### Search over biaxial strain in the (001) plane for a target band gap of MgSiAs2 (I-42d)

Calculations with v2-sregTM in VASP were used to find at which biaxial strain in the (001) plane the band gap of MgSiAs2 (I-42d) came to 1.45 eV, within 0.03 eV. The structures used here had first been relaxed with HSE06. No runs were possible at settings other than -3, -1.5, 0, +1.5 and +3 %.

The search began at 0 %, which gave 1.34 eV.

The result lay below the target, and a second point was needed to find the direction. At -1.5 % the value was 1.47 eV.

Since this lay within the tolerance, the search was complete.